Selecting one of the films with (0001) faces by its work function

Which of 13 films with (0001) faces has a work function of 5.044 eV, within 0.080 eV? To answer this, I calculated the work function of one candidate after another with r2SCAN in the unnamed plane-wave code.

The table below gives the mean nearest-neighbour distance of every candidate, taken from earlier calculations.

```json
[
  {"candidate": "Na3Bi(0001)", "crystal structure": "P6_3/mmc", "film": "8.4 Å", "mean nearest-neighbour distance (Å)": 3.28},
  {"candidate": "Ti3Ga(0001)", "crystal structure": "P6_3/mmc", "film": "20.7 Å", "mean nearest-neighbour distance (Å)": 2.78},
  {"candidate": "Co(0001)", "crystal structure": "hcp", "film": "10.1 Å", "mean nearest-neighbour distance (Å)": 2.42},
  {"candidate": "Co3Ir2(0001)", "crystal structure": "–", "film": "10 Å, Ir at the surface", "mean nearest-neighbour distance (Å)": 2.45},
  {"candidate": "HfNi3(0001)", "crystal structure": "R-3m", "film": "6.3 Å", "mean nearest-neighbour distance (Å)": 2.56},
  {"candidate": "Ni(0001)", "crystal structure": "R-3m", "film": "12.0 Å", "mean nearest-neighbour distance (Å)": 2.45},
  {"candidate": "PaPt3(0001)", "crystal structure": "P6_3/mmc", "film": "5.0 Å", "mean nearest-neighbour distance (Å)": 2.84},
  {"candidate": "Hf5Sn6Pb4(0001)", "crystal structure": "–", "film": "13 Å, Pb at the surface", "mean nearest-neighbour distance (Å)": 2.95},
  {"candidate": "BaMo3Se3(0001)", "crystal structure": "P6_3/m", "film": "11.2 Å", "mean nearest-neighbour distance (Å)": 2.70},
  {"candidate": "Mg3Sn(0001)", "crystal structure": "P6_3/mmc", "film": "5.2 Å", "mean nearest-neighbour distance (Å)": 3.13},
  {"candidate": "Ti(0001)", "crystal structure": "hcp", "film": "9.2 Å", "mean nearest-neighbour distance (Å)": 2.73},
  {"candidate": "Mg2PtSn(0001)", "crystal structure": "P6_3/mmc", "film": "8.4 Å", "mean nearest-neighbour distance (Å)": 2.72},
  {"candidate": "Nb3S4(0001)", "crystal structure": "P6_3/m", "film": "8.4 Å", "mean nearest-neighbour distance (Å)": 2.43}
]
```

For films with (0001) faces, earlier calculations show that the work function mostly falls as the mean nearest-neighbour distance rises: a larger mean nearest-neighbour distance usually comes with a smaller work function. This guided my choice. Starting with BaMo3Se3(0001), I obtain 3.121 eV. To raise the result, I turned to Co(0001), which has a smaller mean nearest-neighbour distance of 2.42 Å. Its result is 4.998 eV. That is within the tolerance of the target, and I stopped the search at this crystal.